The question is at which biaxial strain in the (0001) plane the band gap of WSeS (P-6m2) reaches 0.600 eV, within 0.020 eV. We answer it with optB88-vdW calculations in CP2K. Before these calculations, all structures had been relaxed with r2SCAN+D3(BJ). Keep in mind that the calculations are available at -1, -0.5, 0, +0.5 and +1 % and at no other settings.

At 0 %, the result is 0.710 eV. The value is above the target. With only one point we cannot tell the direction, so we try -1 %, which gives 0.936 eV.

A linear estimate from the last two runs puts the target near +0.49 %. We run at +0.5 %, the closest available setting, and get 0.604 eV. This is acceptably close to the target of 0.600 eV, so the search is complete.